The question addressed was at what biaxial strain in its plane the effective electron mass of Ga2SeS (single layer) would be 0.456 mₑ, with a tolerance of 0.002 mₑ. It was answered by a series of LDA calculations in VASP. Only the settings -1, -0.5, 0 and +1 % were accessible to the calculations.

A first calculation was carried out at 0 % and gave 0.442 mₑ. The result fell short of the target. With only one run, the direction of change was not yet known, so a further run was made at −1 %, which gave 0.460 mₑ. With the target enclosed by the runs at −1 % and 0 %, the next calculation was carried out at −0.5 % and yielded 0.455 mₑ. This value satisfied the tolerance set for the target, and the search finished after three runs in total.